## Isotropic strain required for a target volume per atom in BeTe (rock salt)

To find at which isotropic strain the volume per atom of BeTe (rock salt) comes to 18.9 Å³, within 0.1 Å³, we ran calculations with r2SCAN in the unnamed plane-wave code. Calculations can be run only at the following settings: -0.86, 0, +2.55 and +2.9 %.

A first run at 0 % gives 19.4 Å³. With the result too high, the choice of the next setting follows from the fact that a stretched lattice has more volume per atom. Running −0.86 % gives 18.9 Å³. That result is close enough to 18.9 Å³, and the search stops.